This section traces a search for the biaxial strain in the (010) plane at which the minimum direct gap of W2MoO9 (Cmmm) equals 0.888 eV, within 0.006 eV, based on PBEsol calculations performed in VASP 6.6.1. Calculations are available only at the following settings: 0, +1, +2 and +3 %.

The search opens with a run at +1 %, which gives 0.975 eV. The value is too high, but with only one point the direction is unclear. A run at 0 % gives 1.004 eV. The last step went the wrong way, so the next run is on the other side, at +2 %. It gives 0.935 eV. The last two runs, joined by a straight line, point to roughly +3.4 %. At +3 %, the closest setting available, the value is 0.886 eV. With the result now inside the tolerance, the search ends. It required four runs in all.

All runs mentioned in this section appear in the table below, listed chronologically.

| strain (%) | minimum direct gap (eV) |
|---|---|
| 1 | 0.975 |
| 0 | 1.004 |
| 2 | 0.935 |
| 3 | 0.886 |